For ZrO2 (P4_2/nmc), we look for the isotropic strain that gives a pressure of 9.0 GPa, to within 1.0 GPa. Each run is a PBE calculation in the unnamed plane-wave code. We can carry out runs at -2.74, -1.53, +1.28 and +2.75 % and at no other settings.

The first run, at +1.28 %, gives −6.0 GPa.

So far the value is too low. Physics gives a clear hint here: compressing the lattice raises the pressure. Following that hint, we move to −1.53 % and obtain 8.9 GPa. That is close enough to the target of 9.0 GPa, so we stop.